Screening crystals that contain hafnium by volume per atom

I searched 10 crystals that contain hafnium for a volume per atom of 12.28 Å³, allowing 0.40 Å³ either way, calculating one candidate at a time with PBE in VASP 6.6.1. The mean atomic mass of each candidate was already known. I list it below.

| candidate | mean atomic mass (u) |
|---|---|
| HfTiGe2O6 (P4/mmm) | 47 |
| HfSi2N4 (Pm) | 42 |
| ZrHfSi2O8 (P422) | 38 |
| HfPdSn (half-Heusler) | 135 |
| Hf18Co5SiSn3 (Pm) | 144 |
| HfCrC (Pnma) | 81 |
| ZrHf2VO8 (Pmm2) | 52 |
| ZrHfC2 (R3m) | 73 |
| Zr3HfN4 (C2/m) | 64 |
| HfTl2As2S6 (P-3) | 84 |

Among crystals that contain hafnium, the earlier calculations mostly pair a higher mean atomic mass with a larger volume per atom. I applied this rule only to crystals that contain hafnium when choosing the next candidate.

I started with ZrHf2VO8, whose volume per atom came out as 10.89 Å³.

Too low. I picked Zr3HfN4 next, with a higher mean atomic mass of 64 u, and obtained 12.02 Å³.

Since this result is within the tolerance, I stopped here. This is the crystal the search was for.